# Finding the share of S replaced by Cl that gives TaS2 (P6_3/mmc) a target lattice parameter c

The lattice parameter c of TaS2 (P6_3/mmc) depends on the share of S replaced by Cl. Which share of S replaced by Cl gives 11.8227 Å, within 0.0060 Å? PBE+D3(BJ) calculations in the unnamed plane-wave code are used to find out. Runs are available only at 0, 2.78, 6.25 and 25 %.

First run: 25 %, giving 11.9741 Å.
Since the first value was too high and came from an end setting, the search can only move one way. It moves to 6.25 %, which gives 11.8346 Å.
The last step moved toward the target but stopped short. A run further on, at 2.78 %, gives 11.8030 Å.
No available setting hits 11.8227 Å. Between 2.78 % and 6.25 % the result crosses the target, but both ends fall outside the tolerance. Nearest: 6.25 %, 11.8346 Å. Straight-line estimate: about 4.9 %.